### Tuning the maximum zone-centre vibration frequency of LiBr (rock salt) by share of Li replaced by Cs

At what share of Li replaced by Cs does LiBr (rock salt) have a maximum zone-centre vibration frequency of 192.9 cm⁻¹, within 4.0 cm⁻¹? Calculations with PBEsol in Quantum ESPRESSO 7.5 answer this. Runs exist for 0, 25, 75 and 100 % only.

At 25 %, the starting point, the result is 184.8 cm⁻¹. Since one run cannot show the direction, a second is made at 100 % after this low value. It returns 75.4 cm⁻¹. The direction was wrong. At 0 %, on the other side, the result is 204.3 cm⁻¹. The search ends without a match. The target of 192.9 cm⁻¹ falls between the results for 0 % and 25 %, two neighbouring settings, and neither is within the tolerance. 25 % is closer, with 184.8 cm⁻¹, and a straight line between the results meets the target at about 15 %.